Tuning the volume per atom of ZrHf3O8 (P-4m2) by biaxial strain in the (110) plane

At which biaxial strain in the (110) plane the volume per atom of ZrHf3O8 (P-4m2) reaches 11.661 Å³, within 0.030 Å³, is determined below by a series of PBE calculations in VASP 6.6.1. The available runs are restricted to the settings 0, +1, +2 and +3 %.

The initial run is made at 0 % and gives 11.303 Å³. The last value was too low. Because stretching a crystal usually gives it more volume, the search continued at +2 %, where the value is 11.666 Å³. The run at +2 % gives 11.666 Å³ and thus meets the target of 11.661 Å³, after two runs.